The question is at which strain along [001] under uniaxial stress the band gap of Al2Ga2AsP3 (Cm) reaches 1.18 eV, within 0.01 eV. Calculations with PBE in CP2K answer it. Runs could be performed at 0, +0.5, +1 and +1.5 % and at no other settings.

The search starts at 0 %, which gives 1.23 eV. The value from the first run, made at an extreme setting, exceeds the target. With the search thus confined to one side, +1 % follows and gives 1.14 eV. A straight line through the last two runs reaches the target at about +0.56 %. The nearest available setting, +0.5 %, gives 1.19 eV. This lies within the tolerance, and the search ends after three runs.

In order of execution, the runs are as follows.

| strain (%) | band gap (eV) |
|---|---|
| 0 | 1.23 |
| 1 | 1.14 |
| 0.5 | 1.19 |